We seek the pressure at which Zr2Hf2SeS7 (Cm) attains a lattice parameter a of 12.42 Å to within 0.03 Å, determining it through r2SCAN calculations in VASP 6.6.1. In practice this question can only be addressed at 0, 2, 4 and 8 GPa, since these are the only settings at which runs are possible.

The opening run is made at 0 GPa and returns 12.70 Å. The result so far was too high, and since pressure usually shortens the lattice parameters, the next run used 4 GPa, which gave 12.41 Å. The result is therefore close enough to the target, and the search concluded after two runs. An interpolation between the runs places the exact value of 12.42 Å at about 3.86 GPa.